**Finding the pressure that gives GaAgTe2 (I-42d) the lattice parameter c I want**

To find the pressure at which GaAgTe2 (I-42d) has a lattice parameter c of 12.0454 Å (within 0.0060 Å), I ran a series of MS0 calculations with VASP 6.6.1. The choice is restricted to 0, 0.5, 1 and 2 GPa, since those are the only settings at which runs can be made.

A first calculation at 0 GPa comes out at 12.1608 Å. The value so far is too high, and since pressure usually shortens the lattice parameters, the next setting to try is 0.5 GPa, which gives 12.1353 Å.

From a straight line through the last two runs, the target should be met at around 2.26 GPa. The closest setting is 2 GPa, and it gives 12.0413 Å. The result is within the tolerance, which ends the search after three runs.